The question is which biaxial strain in the (11-20) plane brings the volume per atom of AlInO3 (R3c) to 10.405 Å³, within 0.030 Å³. Calculations with PBEsol in VASP 6.6.1 answer it. The available settings are 0, +1.5, +3 and +4.5 %. No others can be run.

The first run, at +3 %, gives 10.622 Å³. So far the result is too high. Since stretching a crystal usually gives it more volume, the next setting is +1.5 %. It gave 10.418 Å³. This matches the target within the tolerance. The search ends here.